Biaxial strain in the (001) plane and the in-plane stress of W2Mo2Si7Ge (P4mm)

The question here is at which biaxial strain in the (001) plane the in-plane stress of W2Mo2Si7Ge (P4mm) comes within 1.00 GPa of 5.49 GPa. I answered it with PET-OMat-S calculations in UPET. The answer has to come from runs at -2.4, -1.2, +1.2 and +2.4 %, as I cannot run at any other setting.

My first run was at −2.4 %, and the result is −11.49 GPa. So far the value is too low. Since more stretching needs more tensile stress, I moved to −1.2 %, which gives −5.56 GPa. The linear estimate from the last two runs is about +1.0 %. I used +1.2 %, the nearest setting available, and it gives 5.04 GPa. That result lies close enough to the target of 5.49 GPa, and the search stops after three runs.

The following table repeats each run described above, in the sequence in which it was made.

| strain (%) | in-plane stress (GPa) |
|---|---|
| −2.4 | −11.49 |
| −1.2 | −5.56 |
| 1.2 | 5.04 |